The question addressed by these PBEsol calculations in VASP 6.6.1 is at which share of Ti replaced by Sc the volume per atom of Ti (hcp) equals 19.6 Å³, within a tolerance of 0.4 Å³. Only the settings 0, 12.5, 50, 87.5 and 100 % were available for the runs.

The search begins at 100 %, with a result of 23.6 Å³. The opening run sat at one end of the available settings, and the value it produced was too high. The remaining candidates all lie on one side, so 87.5 % comes next. Its result is 22.6 Å³. According to a straight line through the previous two runs, the target lies at about 50 %. At 50 %, the setting closest to this, the calculation gives 19.8 Å³. Since this falls within the tolerance, the search is finished.